At which share of Si replaced by Ge does the lattice parameter a of Si5SnN8 (Pm) come to 8.045 Å, within 0.030 Å? This is determined by calculations with PBEsol in the unnamed plane-wave code. Only 0, 40, 60, 80 and 100 % are available as settings for the runs.

Starting at 80 %, the result is 7.977 Å. The result lies below the target. A second run at 100 % is made to find the direction and yields 8.105 Å. The search stops here without a result inside the tolerance. The target, 8.045 Å, falls between the values from the neighbouring settings 80 % and 100 %. Setting 100 % gives the closest value, 8.105 Å. By linear interpolation, the target would be reached at about 91 %.